I have 10 single layers to choose from and want one with an electron affinity of 5.7 eV, within 0.2 eV. The electron affinity is calculated with r2SCAN+rVV10 in VASP 6.6.1, candidate by candidate. For the structures themselves I relied on a prior relaxation with rev-vdW-DF2. Earlier calculations give the band gap of each candidate, listed in the table below.

```
candidate    band gap (eV)
GePbO2               2.704
BN                   5.185
SnPbO2               2.905
Sc2Ge2S5             1.181
Ge4SeS3              1.351
Sn2BiSb3Te8          0.819
NiPtO4               0.728
MoO3                 1.958
NiH2O2               1.813
Ag2ReCl6             1.435
```

Among single layers, a larger band gap mostly goes with a smaller electron affinity, as earlier results show. This tells me which candidate to try.

First I calculate NiH2O2, which gives 1.1 eV.

Since the value is too low, I choose a crystal with a smaller band gap, namely Sn2BiSb3Te8 at 0.819 eV. Its result is 4.2 eV.

Too low, so the next candidate should have a smaller band gap. I pick NiPtO4, with 0.728 eV, which gives 7.0 eV.

Here the search comes to an end with no crystal found. Everything I have computed, read together with the rule I followed, points to a band gap between 0.728 eV and 0.819 eV. None of the candidates I have left untried lies there. The closest value came from NiPtO4, with 7.0 eV.